The task is to pick from 11 selenium vacancies the one whose defect formation energy comes within 0.07 eV of 3.07 eV. Calculations with rev-vdW-DF2 in VASP are run for one candidate at a time.

From earlier calculations we have the maximum shift of a host atom for each candidate. These values are shown below.

```
candidate,crystal structure,defect,max. shift of a host atom (Å)
TiSnSe2S2,P3m1,"Se vacancy (next to 3 Ti), cell of 23 atoms",0.261
Ge3SnSe4,Pm,"Se vacancy (site 4 of 4), cell of 31 atoms",0.486
TiMo3Se4S4,Pmm2,"Se vacancy (next to 1 Mo and 2 Ti), cell of 23 atoms",0.331
In2TeSe,P3m1,"Se vacancy (site 1 of 2), cell of 31 atoms",0.259
GeSe2,CdI2 type,"Se vacancy, cell of 26 atoms",0.254
NbW3Se8,Pmm2,"Se vacancy (site 4 of 4), cell of 23 atoms",0.232
TaWSe4,P-6m2,"Se vacancy (next to 3 W), cell of 23 atoms",0.083
W3MoSe8,P-6m2,"Se vacancy (site 3 of 4), cell of 35 atoms",0.093
ZrHfSe4,P-3m1,"Se vacancy (next to 3 Zr), +1.5% biaxial strain in the (0001) plane, cell of 23 atoms",0.080
WSeS,Pm,"Se vacancy (site 4 of 4), cell of 23 atoms",0.102
W2Mo2Se7S,P3m1,"Se vacancy (site 1 of 7), cell of 35 atoms",0.094
```

For selenium vacancies, earlier results indicate that maximum shift of a host atom and defect formation energy mostly run against each other. A larger maximum shift of a host atom tends to mean a smaller value of defect formation energy, and we let this steer the search.

Beginning with the Se vacancy in ZrHfSe4, we find 3.46 eV. The value lies above the target, so the next candidate should have a larger maximum shift of a host atom. We take the Se vacancy in WSeS, with 0.102 Å, and obtain 2.71 eV. That falls short, so we pick a candidate with a smaller maximum shift of a host atom, namely the Se vacancy in W3MoSe8 (0.093 Å), which yields 3.06 eV. This crystal is therefore the one we were looking for.